The biaxial strain in the (010) plane at which the density of NiPd2Sn4 (Cm) equals 9.22 g/cm³, to within 0.02 g/cm³, is found by calculations in the unnamed plane-wave code with r2SCAN. Admissible settings: -4.5, -3, -1.5 and 0 %. No intermediate values can be computed.

First run: 0 %, result 8.98 g/cm³.

The current result is too low. It is known that stretching a crystal usually lowers its density. The search therefore moves to -1.5 %, which yields 9.10 g/cm³.

Fitting a straight line to the last two runs gives roughly -3.0 %. The closest setting is -3 %, where the value is 9.23 g/cm³.

The tolerance is met, so no further run is needed.